**A search among crystals that contain calcium for a given cohesive energy**

The question is which of the 12 crystals that contain calcium reaches a cohesive energy of 5.162 eV/atom within 0.060 eV/atom. Each candidate gets its own calculation with RPA@HF in VASP 6.6.1. The structures were relaxed with r2SCAN before these calculations.

Known beforehand is the mean atomic mass of every candidate:

| candidate | structure | mean atomic mass (u) |
|---|---|---|
| Cs2Ca2AsP | P4mm | 75 |
| CaF2 | P6_3/mmc | 26 |
| CaZnO2 | P-4m2 | 34 |
| Ca2SiGeN4 | I-4 | 30 |
| CaF2 | fluorite | 26 |
| CaMgC4 | Cmmm | 19 |
| CaBiAsO6 | P312 | 47 |
| CaSe | zinc blende | 60 |
| Ca2CdO3 | P-3m1 | 40 |
| CaSe | P6_3/mmc | 60 |
| BaCaO4 | Cmmm | 40 |
| CaF2 | rutile | 26 |

Earlier results on crystals that contain calcium give a trend. Where the mean atomic mass is higher, the cohesive energy is mostly lower. The choice of candidate follows it.

1. The search starts with CaSe (P6_3/mmc). The result is 4.153 eV/atom.
2. Since this falls short of the target, the search moves to a lower mean atomic mass. BaCaO4 has 40 u and gives 3.981 eV/atom.
3. The result for BaCaO4 moved away from the target, against the rule of thumb. So the mean atomic mass is not all that counts. The search goes on. With the result below the target, the next choice is CaMgC4, which has a lower mean atomic mass of 19 u. Its result is 5.206 eV/atom.

This crystal meets the target of 5.162 eV/atom. The search stops here.